### Which pressure gives SiGe7 (Cm) the wanted mean nearest-neighbour distance

Aim: find the pressure at which SiGe7 (Cm) has a mean nearest-neighbour distance of 2.4064 Å, within 0.0020 Å. Calculations with r2SCAN in VASP. The calculations can be done at 0, 1, 2 and 4 GPa and at no other settings.

Initial setting 0 GPa. Result: 2.4270 Å.
With the value too high, 1 GPa is taken next, since pressure usually brings the atoms closer together. Obtained: 2.4169 Å.
A linear estimate gives about 2.0 GPa. Run at 2 GPa, nearest possible: 2.4072 Å.
The target was 2.4064 Å, and this result is within tolerance. Done.